# Matching a wanted Young's modulus across crystals that contain arsenic

The task: find one of 11 crystals that contain arsenic whose Young's modulus is 39.4 GPa, within 2.0 GPa. We calculate candidates one by one with PET-OMAD-S in UPET.

The table below shows the mean nearest-neighbour distance for each candidate, taken from earlier calculations.

```
candidate      structure  mean nearest-neighbour distance (Å)
Al2BAs3             P3m1                               2.2654
Ga7As3P4              Cm                               2.3734
Sc2Ta2GaAs          F222                               2.6999
NaSnAs            P6_3mc                               2.8067
NaZnAs            P4/nmm                               2.7305
Al7As3P4              Cm                               2.3872
AlGa2In3AsP5          P1                               2.4165
Al2GaIn2As3P2         Pm                               2.4425
AlIn5As3P3            Cm                               2.5031
Al2InAs3            P3m1                               2.4827
Li2Mg2BiAs         P-4m2                               2.7488
```

We draw on earlier results for crystals that contain arsenic. In these, a larger mean nearest-neighbour distance mostly means a lower Young's modulus. That steers the choice.

1. The first candidate is AlIn5As3P3. Its Young's modulus comes out as 74.2 GPa.
2. Above the target. Next comes Sc2Ta2GaAs, with a larger mean nearest-neighbour distance of 2.6999 Å. It gives 201.2 GPa.
3. The result for Sc2Ta2GaAs moves away from the target. This goes against the rule of thumb. So the mean nearest-neighbour distance is not all that counts. The search goes on. We need a lower value, so we move to a larger mean nearest-neighbour distance. NaSnAs has 2.8067 Å and gives 40.1 GPa.

This is within the tolerance of the target, and the search stops after three runs.